This section looks for a crystal among 11 films with (11-20) faces whose ionisation energy is 4.8 eV, give or take 0.1 eV. Candidates are calculated one by one with PBEsol in the unnamed code. Earlier calculations give the band gap of each candidate, as listed below.

```
candidate,crystal structure,film,band gap (eV)
Ca2NCl(11-20),R-3m,5.4 Å,0.67
Rb3Sr3Se2C3O7F3(11-20),–,"8 Å, Se at the surface",2.77
GaHgSbTe(11-20),R3m,8.9 Å,0.74
ScZnAlO4(11-20),R3m,6.4 Å,3.16
Zn3Hg2S5(11-20),R3m,7.8 Å,1.48
Sc2Tl5Bi3Te10(11-20),–,"11 Å, Sc at the surface",0.49
AlB2AsP2(11-20),P3m1,6.7 Å,0.27
ScP(11-20),P6_3/mmc,3.7 Å,0.95
AlAgS2(11-20),P3m1,12.2 Å,1.49
InBP2(11-20),R3m,9.1 Å,0.24
Zn2Cd2HgS5(11-20),R3m,4.0 Å,2.12
```

For films with (11-20) faces, a larger band gap has mostly gone along with a higher ionisation energy in earlier results. That trend guides which candidate to try. The search opens with Zn2Cd2HgS5(11-20), and its ionisation energy is 5.9 eV. The last result is too high, which points to a crystal with a smaller band gap. For GaHgSbTe(11-20), with 0.74 eV, we get 4.8 eV. That makes it the crystal the search was after, and it ends after two runs.